We want the biaxial strain in the (10-10) plane at which the mean nearest-neighbour distance of AlGa3Sb3As (P3m1) comes to 2.623 Å, give or take 0.002 Å. Calculations with PBE in VASP 6.6.1 should tell us. For this study, runs are limited to -2, -1, 0, +1 and +2 %, with nothing in between.

The first run, at 0 %, gives 2.615 Å. So far the result is too low. We know that stretching a crystal usually moves its atoms apart, so that points to +2 % as the next setting. It gives 2.630 Å. A linear estimate from the last two points puts the target near +1.1 %, so we run the closest setting, +1 %, and get 2.622 Å. Close enough to the target of 2.623 Å, so we are done after three runs.